Matching the volume per atom of NaF (rock salt) to a target by changing the share of F replaced by Cl

This section finds the share of F replaced by Cl that gives NaF (rock salt) a volume per atom of 17.6 Å³. The tolerance is 0.5 Å³. PBE calculations in GPAW are used. Only the settings 0, 25, 50, 75 and 100 % can be used.

We start at 50 %. The result is 18.7 Å³. The value is above the target. To find the direction, we run at 25 % and get 16.1 Å³. The results for 25 % and 50 % lie on either side of 17.6 Å³. The two settings are neighbours, and both results miss the tolerance. 50 % is the closest, with 18.7 Å³. A straight line between the results reaches the target at roughly 39 %.